## Search over thickness of a hydrogen-capped film with (110) faces for a target ionisation energy in SiGe (zinc blende)

Below, the thickness of a hydrogen-capped film with (110) faces is varied for SiGe (zinc blende) until its ionisation energy lies within 0.01 eV of 4.39 eV. The calculations were done in GPAW with PBEsol. Results can be looked up for the settings 5.9, 9.8, 13.8 and 17.7 Å, but not for any intermediate setting.

Starting at 13.8 Å, we obtain 4.43 eV. That is too high, and one run alone does not show which way to go, so a second run is made at 9.8 Å. It gives 4.49 eV.

The change went the wrong way, so we reverse and run at 17.7 Å, which yields 4.40 eV. That is close enough to the target of 4.39 eV, and the search ends after three runs.